Finding the biaxial strain in the (0001) plane that gives Ni3SnPbS2 (R-3m) a target density

For Ni3SnPbS2 (R-3m), the biaxial strain in the (0001) plane is sought at which the density comes to 7.499 g/cm³ (within 0.020 g/cm³). Calculations with PBE in VASP 6.6.1 were used for this. Only a fixed set of settings can be used for the runs, namely -1.2, 0, +1.2 and +2.4 %.

The first run, at -1.2 %, gives 7.688 g/cm³. The value so far is too high. Since stretching a crystal usually lowers its density, the next run uses 0 %, which gives 7.623 g/cm³. The linear estimate based on the last two points is about +2.3 %. Since +2.4 % is the nearest setting that can be used, it was run next and yields 7.453 g/cm³. A straight line through the last two runs reaches the target at about +1.8 %. The nearest available setting is +1.2 %, which gives 7.540 g/cm³. The closest result is 7.540 g/cm³, obtained with +1.2 %, and it is still outside the tolerance. The target of 7.499 g/cm³ lies between the results for +1.2 % and +2.4 %, which are neighbouring settings, so no further setting can be tried. Linear interpolation gives about +1.8 % as the point where the target would be reached.